At what share of As replaced by Sb does the density of AlAs (rock salt) reach 4.996 g/cm³, within 0.030 g/cm³? We answer this with HSE06 calculations in the unnamed plane-wave code. Runs are limited to 0, 25, 50, 75 and 100 %, and no intermediate settings are available.

We begin at 0 %, which gives 4.667 g/cm³. A value that is too low at the outermost setting leaves only one direction for the search. The next run therefore used 50 %, and the value obtained was 5.005 g/cm³. The result is within the tolerance of the target value, so no further runs are needed.